Worked exercise: using PET-OMAD-S in UPET, determine the biaxial strain in its plane for which the mean nearest-neighbour distance of VAlSe4 (single layer) equals 2.4703 Å to within 0.0005 Å. Only the settings -0.75, 0, +0.75 and +1.5 % can be computed. Intermediate values are not available.

We begin at +1.5 % and obtain 2.4794 Å. It is known that stretching a crystal usually moves its atoms apart. With the present result too high, that points us towards 0 %, and the calculation there gives 2.4734 Å. From a linear estimate, about -0.77 % should hit the target. The closest available setting is -0.75 %, and its result is 2.4702 Å. That result is close enough to the target of 2.4703 Å, and the search ends after three runs.

Below, the runs just described are set out in the order in which they were carried out.

| strain (%) | mean nearest-neighbour distance (Å) |
|---|---|
| 1.5 | 2.4794 |
| 0 | 2.4734 |
| -0.75 | 2.4702 |